Aim: to find the biaxial strain in the (0001) plane at which the density of WMoSe4 (P-6m2) reaches 8.261 g/cm³, within 0.020 g/cm³. Method: GFN1-xTB calculations in tblite. The available settings are limited to 0, +0.75, +1.5 and +2.25 %, and each run uses one of these.

First setting: 0 %. Result: 8.520 g/cm³. At this stage the result is too high, and stretching a crystal usually lowers its density. Setting +0.75 % is therefore run next. It gives 8.409 g/cm³. On a linear estimate the target lies at about +1.75 %. Of the settings available, +1.5 % is nearest. It gives 8.303 g/cm³. Not far enough yet. The next setting, +2.25 %, lies further in the same direction and returns 8.199 g/cm³. Settings +1.5 % and +2.25 % are neighbours, and the target of 8.261 g/cm³ lies between their results. Neither result is acceptable. The closest is that for +1.5 %, namely 8.303 g/cm³, and linear interpolation between the two suggests the target would be met at about +1.80 %.

The table below records every run in the sequence in which it was made.

```
strain (%)  density (g/cm³)
0                     8.520
0.75                  8.409
1.5                   8.303
2.25                  8.199
```